The question was at which share of Se replaced by Te the lattice parameter c of HgPbSe2 (P-4m2) reached 7.02 Å, within 0.03 Å. It was answered with r2SCAN calculations in the unnamed plane-wave code. Runs were available for 0, 25, 50, 75 and 100 %, and only for these.

The first run, at 25 %, gave 6.77 Å. A second run was made at 75 %, because the value was too low and one run did not show the direction. This run gave 7.04 Å. The search ended here, since the result was within the tolerance.